The formation energy of Al5GaSb6 (Pm) as a function of share of Sb replaced by As

For Al5GaSb6 (Pm), we need the share of Sb replaced by As at which its formation energy comes to -0.184 eV/atom within 0.007 eV/atom. We find it with SevenNet-l3i5 runs in SevenNet 0.13.0. Any run has to use one of 0, 16.7, 50, 83.3 and 100 %.

Starting at 100 %, the calculation yields -0.480 eV/atom. Starting from an extreme setting left just one direction open once the first value proved too low. Next in line is 83.3 %, which yields -0.408 eV/atom. The linear estimate from the last two runs is about 31 %. At 16.7 %, the nearest setting available, the result is -0.204 eV/atom. That moved toward the target without reaching it. Further on, 0 % gives -0.169 eV/atom. Since -0.184 eV/atom falls between the results for the neighbouring settings 0 % and 16.7 %, and neither is within the tolerance, the search stops here. The nearer result is that of 0 %, -0.169 eV/atom. A straight line between the two reaches the target at roughly 7 %.